The target is a refractive index of 2.932, within 0.040. The candidates are 13 crystals that contain gallium. One candidate at a time is calculated with r2SCAN in the unnamed code. The band gap of every candidate is known from earlier calculations. It is listed below.

```json
[
  {"candidate": "Al2Ga4P3N3", "structure": "C222", "band gap (eV)": 1.41},
  {"candidate": "Y2ScGaN4", "structure": "Pm", "band gap (eV)": 2.01},
  {"candidate": "AlGa2P3", "structure": "I-4m2", "band gap (eV)": 1.90},
  {"candidate": "LiGaSe2", "structure": "I-42d", "band gap (eV)": 2.70},
  {"candidate": "Al2GaInAsP3", "structure": "Cm", "band gap (eV)": 1.46},
  {"candidate": "AlGa5N6", "structure": "P3m1", "band gap (eV)": 2.61},
  {"candidate": "Ga2SiS", "structure": "I-42d", "band gap (eV)": 1.70},
  {"candidate": "HfZnGa2N4", "structure": "I-42m", "band gap (eV)": 2.60},
  {"candidate": "AlGaInB5N8", "structure": "Pm", "band gap (eV)": 2.92},
  {"candidate": "GaSe", "structure": "Pnnm", "band gap (eV)": 1.51},
  {"candidate": "LiGaSiSe4", "structure": "I-4", "band gap (eV)": 3.12},
  {"candidate": "Ga2Te5", "structure": "I4/m", "band gap (eV)": 1.30},
  {"candidate": "SrAlGaGe2O8", "structure": "P3", "band gap (eV)": 4.07}
]
```

Earlier results for crystals that contain gallium show a trend. Those with a larger band gap mostly have a lower refractive index. This guides the choice of candidate.

First, AlGa5N6 is calculated. It gives 2.277. The result falls short. Next comes Al2GaInAsP3, with a smaller band gap of 1.46 eV. The calculation gives 2.957. This crystal meets the target of 2.932. The search ends here.